Setting the biaxial strain in the (001) plane to get the target strain normal to the plane for Si5Sn (P2_1/m)

My goal was a strain normal to the plane of -0.9 % for Si5Sn (P2_1/m), within 0.1 %, by adjusting the biaxial strain in the (001) plane. I did the calculations in VASP at the r2SCAN level. Any run I do has to be at one of -2, -1, +1 and +2 %, as no other settings are possible.

Starting at -1 %, I got a value of 0.5 %. The value so far was too high. Since a crystal that is stretched in a plane usually gets thinner across it, I knew which side to go to, and the next run at +1 % gave -0.5 %.

Following a straight line through the last two results, I expected the target near +1.8 %. So I tried +2 %, the nearest setting, and got -0.9 %. This meets the target of -0.9 % within the tolerance, and I ended the search after three runs.